The elastic constant C13 of crystals that contain aluminium: a targeted search

Among 10 crystals that contain aluminium, a crystal is sought whose elastic constant C13 equals 127.6 GPa to within 3.0 GPa. Candidates are calculated one after the other with SevenNet-0+D3(BJ) in SevenNet.

The table below gives, for each candidate, the formation energy from earlier calculations.

| candidate | structure | formation energy (eV/atom) |
|---|---|---|
| AlInCdO4 | R3m | -1.97 |
| AlGa2InO6 | P-3m1 | -2.09 |
| AlGa4N5 | R3m | -0.80 |
| AlGa3In2P6 | P3m1 | -0.33 |
| AlIn6Sb7 | R3 | -0.04 |
| AlHgAsSe | R3m | -0.32 |
| Al2Ga2SbAs3 | R3m | -0.28 |
| AlGa4P5 | R3m | -0.44 |
| ScAl2GaN4 | P-42m | -1.30 |
| AlGa4As5 | R3m | -0.34 |

The choice is guided by earlier results for crystals that contain aluminium, in which those with a higher formation energy mostly have a lower elastic constant C13. The first candidate is AlHgAsSe, whose elastic constant C13 comes out as 43.6 GPa. The result lies below the target. Moving to a lower formation energy, the next candidate is AlInCdO4, at -1.97 eV/atom, and it gives 127.4 GPa. This identifies the crystal sought, after two runs.